The question addressed here is at which strain along [001] under uniaxial stress the transverse strain of Zn7HgTe7Se (Pm) reaches -0.43 %, within 0.04 %. It is answered by PBE calculations in VASP. Only the settings -2, -1, +1 and +2 % are accessible to the calculations.

A first calculation at -1 % gives 0.23 %. The current value is too high. It is known that a crystal that is stretched in one direction usually shrinks across it. The search therefore moves to +2 %, which yields -0.43 %. This value meets the target of -0.43 % within the tolerance, and no further run is needed.